Calculations with HSE03 in VASP are performed on one candidate at a time to find which of 11 films that contain arsenic has an electron affinity of 3.37 eV, within 0.06 eV. The geometries used here had been obtained beforehand by relaxation with PBE. For each candidate, the band gap obtained in earlier calculations is given in the table below.

<table>
<tr><th>candidate</th><th>crystal structure</th><th>film</th><th>band gap (eV)</th></tr>
<tr><td>Al5As4P(11-20)</td><td>R3m</td><td>4.0 Å</td><td>2.519</td></tr>
<tr><td>AlInSbAs(11-20)</td><td>R3m</td><td>8.8 Å</td><td>1.399</td></tr>
<tr><td>RbAsF6(11-20)</td><td>R-3</td><td>3.9 Å</td><td>7.451</td></tr>
<tr><td>In3Sb2As(100)</td><td>Imm2</td><td>9.2 Å</td><td>1.155</td></tr>
<tr><td>Li3As(110)</td><td>Fm-3m</td><td>15.2 Å</td><td>1.588</td></tr>
<tr><td>Al2AsP(11-20)</td><td>R3m</td><td>4.0 Å</td><td>2.639</td></tr>
<tr><td>Al5As2P3(11-20)</td><td>R3m</td><td>5.9 Å</td><td>0.805</td></tr>
<tr><td>In3AsP2(100)</td><td>I-4m2</td><td>4.3 Å</td><td>2.177</td></tr>
<tr><td>NaMgAs(001)</td><td>P4/nmm</td><td>7.2 Å</td><td>1.483</td></tr>
<tr><td>ZnSnAsP(010)</td><td>Cc</td><td>4.1 Å</td><td>1.442</td></tr>
<tr><td>Al2In2AsP3(11-20)</td><td>–</td><td>8 Å, As at the surface</td><td>1.935</td></tr>
</table>

Among films that contain arsenic, a larger band gap has been found in earlier results to go mostly with a smaller electron affinity, and the selection was guided accordingly.

The first crystal examined is In3Sb2As(100), and its electron affinity is 3.80 eV.

The result lies above the target. Accordingly, In3AsP2(100), whose band gap of 2.177 eV is larger, is calculated next and gives 3.36 eV.

The target of 3.37 eV is reached within the tolerance, and the search was completed after two runs with this crystal.